## Which of the crystals of space group Immm has the wanted maximum zone-centre phonon frequency without LO shift

Question: which of these 11 crystals of space group Immm reaches a maximum zone-centre phonon frequency without LO shift of 192.1 cm⁻¹, within 30.0 cm⁻¹? I answer it by calculating candidates one by one with PET-OMat-S in UPET. The table below shows the mean nearest-neighbour distance for every candidate, taken from earlier calculations.

```
candidate  mean nearest-neighbour distance (Å)
SnPb2Se2S                                3.007
Zr2VCN2                                  2.218
Si3SnO8                                  1.812
Li3NiC4                                  1.739
ZrNiGe2                                  2.472
Ru2MoSi6                                 2.507
Sc3In2N5                                 2.265
Cr3CN2                                   2.035
Zr2NbCN2                                 2.262
Co2RuSi6                                 2.353
Cu5Br2Cl3                                2.561
```

Among crystals of space group Immm, a larger mean nearest-neighbour distance has mostly gone with a lower maximum zone-centre phonon frequency without LO shift in earlier results, and this guides my choice.

I start with Zr2VCN2, whose maximum zone-centre phonon frequency without LO shift comes out as 662.2 cm⁻¹.

Too high. I move to a larger mean nearest-neighbour distance and choose Cu5Br2Cl3 (2.561 Å), which gives 173.2 cm⁻¹.

The result is within the tolerance, so this is the crystal I wanted.